**Screening bismuth-doped crystals by change in volume per atom**

Among 9 bismuth-doped crystals, we seek one whose change in volume per atom is 2.5 %, to within 0.1 %. Runs in UPET with PET-OMat-S give the change in volume per atom candidate by candidate.

Each candidate already has a calculated distance to the site's neighbours. The values are these:

```
candidate,crystal structure,defect,mean distance to neighbours (Å)
Ti2TaSi3C6,P3m1,"Bi-doped, cell of 36 atoms",2.344
ScInTe2,R3m,"Bi-doped, cell of 28 atoms",3.061
ZnCdO2,P3m1,"Bi-doped, cell of 36 atoms",2.245
Ta2WMo2C5,P3m1,"Bi-doped, cell of 40 atoms",2.426
Si5Sn,P3m1,"Bi-doped, cell of 24 atoms",2.666
AuSb2,Pa-3,"Bi-doped, cell of 24 atoms",2.934
SnTe,rock salt,"Bi-doped, cell of 32 atoms",3.197
SrSnB2O6,R-3,"Bi-doped, cell of 40 atoms",2.276
Li4SeS,R-3m,"Bi-doped, cell of 24 atoms",2.746
```

Earlier results for bismuth-doped crystals show a trend: as the distance to the site's neighbours grows, the change in volume per atom mostly falls. This trend steers the choice of the next candidate.

1. The first calculation treats Bi-doped SrSnB2O6 and yields 2.9 %.
2. That is too high, so the next candidate has a larger distance to the site's neighbours: Bi-doped Ti2TaSi3C6, at 2.344 Å. It gives 2.5 %.

This crystal is the one the search looks for, and the search ends after two runs.